Using r2SCAN in the unnamed plane-wave code, I looked for the pressure that brings the lattice parameter c of BiSbTe2O2 (Cmmm) to 3.273 Å, to within 0.004 Å. Keep in mind that we can run it at 0, 1.5, 3, 4.5 and 6 GPa, and at no other setting.

At 0 GPa, the first calculation gave 3.293 Å.

Up to now the value is too high. It is known that pressure usually shortens the lattice parameters. Following that, the search moves on to 1.5 GPa, where the result is 3.274 Å.

That meets the target within the tolerance, so there was no need to go further. In all, the search used two runs.